# Tuning the density of CaMgMn2Bi4 (Pmm2) by pressure

For CaMgMn2Bi4 (Pmm2) I look for the pressure that brings the density to 8.773 g/cm³ within 0.050 g/cm³. The runs are PBEsol calculations done in VASP 6.6.1. The available settings are limited to 0, 2, 4 and 6 GPa. No other settings can be run.

A first calculation at 0 GPa yields 8.411 g/cm³. With the value too low at this point, I use the fact that pressure raises the density. Accordingly I run 2 GPa next, which gives 8.795 g/cm³. The result falls inside the tolerance, and I stop the search at this point.